Searching films that contain nitrogen for a target band gap

We search 10 films that contain nitrogen for a band gap of 2.39 eV, with a tolerance of 0.05 eV, calculating one candidate at a time with PBEsol in Quantum ESPRESSO 7.5.

From previous calculations we already know the mean nearest-neighbour distance of each candidate. These values are collected in the following table.

```
candidate	crystal structure	film	mean nearest-neighbour distance (Å)
InN(110)	rock salt	6.6 Å	2.21
AlGa2N3(11-20)	P3m1	4.7 Å	1.85
InAlN2(11-20)	P3m1	9.9 Å	1.92
Na2LiN3O6(010)	Imm2	5.1 Å	1.53
Zr2Ti2NbN5(010)	Immm	8.8 Å	2.13
AlN(110)	rock salt	17.2 Å	1.98
ScGaInN3(001)	–	10 Å, Ga at the surface	2.10
Zr4CN3(010)	C2/m	4.9 Å	2.21
GaInN2(10-10)	R-3m	3.6 Å	2.03
Sc3In2N5(100)	C2/m	9.3 Å	2.09
```

In earlier results for films that contain nitrogen, crystals with a larger mean nearest-neighbour distance have usually had a smaller band gap. The search makes use of this trend.

We start with Sc3In2N5(100). Its band gap is calculated to be 0.15 eV.

The result is below the target, so we move to a crystal with a smaller mean nearest-neighbour distance. We choose Na2LiN3O6(010) (1.53 Å), which gives 2.36 eV.

The target of 2.39 eV is met within the tolerance, so this is the crystal we wanted.